This study identifies, by calculation, the pressure required for the lattice parameter c of CsLiAu2Cl6 (I-4m2) to equal 10.465 Å within 0.040 Å. All runs use r2SCAN as implemented in GPAW. The search is restricted to the discrete settings 0, 1.5, 3 and 4.5 GPa.

At 0 GPa, the first run returns 10.809 Å. The result to date is too high. It is established that pressure usually shortens the lattice parameters, so the search continues with 3 GPa, for which a value of 10.361 Å is obtained. With the target bracketed by 0 GPa and 3 GPa, the next calculation is performed at 1.5 GPa, giving 10.556 Å. Neither of the neighbouring settings 1.5 GPa and 3 GPa reproduces 10.465 Å within the tolerance, although their results lie on either side of it. The closest value, 10.556 Å, is that of 1.5 GPa. A linear estimate between the two places the target at about 2.2 GPa.